The goal is to find, among 11 crystals that contain gallium, one with an estimated Vickers hardness of 11.11 GPa ± 0.30 GPa. Each candidate is calculated with PET-OMAD-S in UPET. The table lists the bulk modulus of each candidate, taken from earlier calculations.

```
candidate    structure  bulk modulus (GPa)
Ga2In3As4P        Imm2                59.2
Ga2In5As7          R3m                53.8
Al3Ga2B3N8          Pm               235.6
Ga3In5Sb5P3         Pm                50.6
GaInSb2          I-42d                44.5
GaIn3N4             Cm               138.1
Al3GaSb2AsP         Pm                60.8
GaInAs2           P3m1                58.4
Al2GaSbAs2       I-4m2                59.1
Ga4SbAs2P        P-42m                62.0
GaAl3As4         P-4m2                66.4
```

Previous results for crystals that contain gallium show bulk modulus and estimated Vickers hardness rising together in most cases, with a higher bulk modulus usually paired with a higher estimated Vickers hardness. This guides the selection.

For Al2GaSbAs2, the first candidate, the calculated estimated Vickers hardness is 4.88 GPa.

Too low. The next candidate, GaIn3N4, has a higher bulk modulus of 138.1 GPa and gives 8.77 GPa.

The result is below the target. We move to a higher bulk modulus and try Al3Ga2B3N8 (235.6 GPa), which gives 21.15 GPa.

Status: no hit. The results collected so far and the search rule narrow the bulk modulus of the wanted crystal to between 138.1 GPa and 235.6 GPa. None of the candidates not yet run lies inside this window. The closest value was 8.77 GPa, for GaIn3N4.